**Finding the right biaxial strain in the (0001) plane for a target volume per atom of NaTiBrN (R3m)**

Using PBEsol in VASP 6.6.1, we search for the biaxial strain in the (0001) plane that gives NaTiBrN (R3m) a volume per atom of 16.2 Å³, within a tolerance of 0.1 Å³. Only the settings -1.5, 0, +1.5 and +3 % can actually be computed here.

Our first calculation is at 0 %, and it gives 15.8 Å³.

So far the result is too low. We know that stretching a crystal usually gives it more volume. That points us to +1.5 %, and this run gives 16.2 Å³.

That meets the target, so we stop after two runs.